Goal: a volume per atom of 15.145 Å³ (within 0.020 Å³) for CuRh2Sn (Heusler), reached by changing the biaxial strain in the (001) plane. Calculations were done with MACE-MPA-0 in MACE. Runs were only possible at 0, +1.2, +2.4 and +3.6 %.

The search began at 0 %. The result was 15.056 Å³. Because stretching a crystal usually gives it more volume and the last result was too low, the next setting followed directly: +1.2 %. Its run gave 15.150 Å³. It lay within the tolerance, and the search stopped there. Between the runs, interpolation placed exactly 15.145 Å³ at about +1.14 %.